Finding the thickness of a film with (11-20) faces at which MgS2 (R-3m) reaches a target minimum direct gap

I looked for the thickness of a film with (11-20) faces that brings the minimum direct gap of MgS2 (R-3m) to 1.28 eV, within 0.02 eV, using vdW-DF-cx in SIESTA and trying one setting after another. The crystal structures themselves had been relaxed beforehand with PBEsol. The settings open to us are 3.9, 5.9, 7.9 and 9.8 Å, and no other values can be run.

The first run, at 3.9 Å, gave 2.01 eV.
Since the starting run sat at the extreme end of the range and its result was already too high, the search could only move the other way. I tried 5.9 Å next and got 1.41 eV.
This was in the right direction but still short, so I continued to 9.8 Å and got 1.27 eV.
Since this lies within the tolerance, the search was complete after three runs.